**FeCoMo4B4 (P4/m): adjusting share of Mo replaced by Cr to reach a chosen lattice parameter a**

Using SevenNet-l3i5 in SevenNet 0.13.0, we look for the share of Mo replaced by Cr at which the lattice parameter a of FeCoMo4B4 (P4/m) comes to 5.5227 Å, with a tolerance of 0.0100 Å. For this question, the available settings are 0, 25, 50, 75 and 100 %, and we cannot compute any values in between.

The first run, at 0 %, gives 5.7311 Å.

I start at one end of the range, and the result is too high. This leaves settings on one side only. With 50 %, the value becomes 5.5512 Å.

Since the last step brings us closer without reaching the target, we go on to 100 %, which gives 5.4285 Å.

Because one result at 50 % and one at 100 % enclose the target, we place the next run at 75 %, between them, which gives 5.4919 Å.

The search ends here without a setting that works. Between 50 % and 75 % the result crosses 5.5227 Å, but both values fall outside the tolerance. Of the two, 50 % comes closest with 5.5512 Å. A straight line between them hits the target at roughly 62 %.